The goal is a density of 2.18 g/cm³, within 0.50 g/cm³. The candidates are 15 crystals of two elements. We calculate them one after the other with PBE, using VASP 6.6.1.

Below is the mean atomic mass of each candidate. These values are already known.

| candidate | mean atomic mass (u) |
|---|---|
| ZrH (P4/nmm) | 46.12 |
| Mg3Te (Im-3m) | 50.13 |
| AgBi2 (fluorite) | 175.28 |
| Na4Os (P-43m) | 56.44 |
| CuH2 (CdI2 type) | 21.85 |
| Ni2Os (P6/mmm) | 102.54 |
| LiCl (P2_1/c) | 21.20 |
| Sr3Bi (Fm-3m) | 117.96 |
| In2Pt (antifluorite) | 141.57 |
| PbAs2 (P2/m) | 119.01 |
| TaN (R-3m) | 97.48 |
| Li2H (I4/mmm) | 4.96 |
| BeS2 (P-42_1m) | 24.38 |
| SrCl2 (I4mm) | 52.84 |
| Be4Te (Im-3m) | 32.73 |

We use a trend from earlier results. In crystals of two elements, a higher mean atomic mass usually comes with a higher density. We start with Sr3Bi. Its density comes out as 4.66 g/cm³. Too high. We move to a lower mean atomic mass and choose TaN, whose mean atomic mass is 97.48 u. The result is 14.99 g/cm³. TaN gives a result further from the target. This contradicts the rule of thumb. Other things besides the mean atomic mass matter. We keep searching. As the last result is too high, Li2H, with a lower mean atomic mass (4.96 u), was calculated next and gave 0.58 g/cm³. A linear estimate from the last two results gives a mean atomic mass of about 15.23 u. Among the crystals left, LiCl is nearest, at 21.20 u. It gives 2.10 g/cm³. LiCl gives 2.10 g/cm³. This meets the target of 2.18 g/cm³. It took four runs.